This section determines the uniaxial strain along z at which GaP (zinc blende) attains a shortest interatomic distance of 2.347 Å, with a tolerance of 0.001 Å. All runs use PBEsol in the unnamed plane-wave code. The settings open to calculation are -3, -1, 0 and +0.5 %.

The first run, at +0.5 %, gives 2.359 Å. The current value is too high. Since stretching a crystal usually moves its atoms apart, the setting should move accordingly. The next run uses 0 %. Its value is 2.355 Å. A straight line through the last two runs reaches the target at about −1.00 %. The nearest available setting is −1 %, and it gives 2.347 Å. This meets the target of 2.347 Å within the tolerance. The search stops after three runs.